Minimum direct gap of GeSnS4 (single layer) as a function of strain along the line at right angles to a shortest lattice vector under uniaxial stress: locating a target value

This section determines, by MS2 calculations in GPAW, the strain along the line at right angles to a shortest lattice vector under uniaxial stress that brings the minimum direct gap of GeSnS4 (single layer) to 1.32 eV with a tolerance of 0.01 eV. Each structure had already been relaxed with PBE, and these calculations were performed on the resulting geometries. Calculations can be run only at the following settings: -2, -1, 0, +1 and +2 %.

A first calculation at 0 % returns 1.51 eV. Too high so far. A second run, needed to establish the direction, is made at −1 % and returns 1.42 eV. A straight line through the last two runs reaches the target at about −2.1 %. The nearest available setting is −2 %, which gives 1.33 eV. With this the target of 1.32 eV is met to within tolerance, and no further runs are needed.